Goal: find which of 11 sheets that contain sulfur has an interlayer binding energy of 0.50 J/m², within 0.01 J/m². We calculate the interlayer binding energy one candidate at a time with PBE+D3(BJ) in VASP. Earlier calculations give the layer spacing for all candidates, collected in this table.

```
candidate                          form  layer spacing (Å)
In2SeS          turned 180°, Se over In               8.25
BeSiCS            turned 180°, S over C               6.55
GeSeS            turned 180°, S over Ge               5.83
TaS2             turned 180°, S over Ta               6.03
InS                  parallel, S over S               8.81
GaS              turned 180°, S over Ga               7.73
VS2           parallel, S over a hollow               5.79
SiSeS           turned 180°, Se over Se               5.90
NbSO          parallel, O over a hollow               5.48
MoSeS      turned 180°, S over a hollow               6.26
ZrSeS               parallel, S over Se               6.47
```

Earlier results for sheets that contain sulfur show that those with a larger layer spacing mostly have a lower interlayer binding energy, which helps pick the next candidate. The first run is VS2, giving 0.56 J/m². Too high, so we chose MoSeS, with a larger layer spacing of 6.26 Å. It gives 0.48 J/m². Going by a linear estimate, the target sits at a layer spacing of about 6.14 Å. We ran TaS2 (6.03 Å), the closest left, and got 0.50 J/m². So this crystal is the one the search was after. Done after three runs.